The question here is which biaxial strain in the (0001) plane brings the band gap of Tl3Br2Cl (P-6m2) to 2.03 eV, within 0.01 eV. We answer it with PBE calculations in GPAW. Runs are possible at -2.4, -1.2, 0, +1.2 and +2.4 %, and at no other settings.

At 0 %, the first calculation comes out at 2.08 eV. The value is above the target, and it is not yet clear which way the setting should change. At -2.4 % the result is 2.14 eV.

On a straight line through the last two points, the target sits at about +2.0 %. The closest setting available is +2.4 %, with a result of 2.03 eV. That is within the tolerance, so the search ends here after three runs.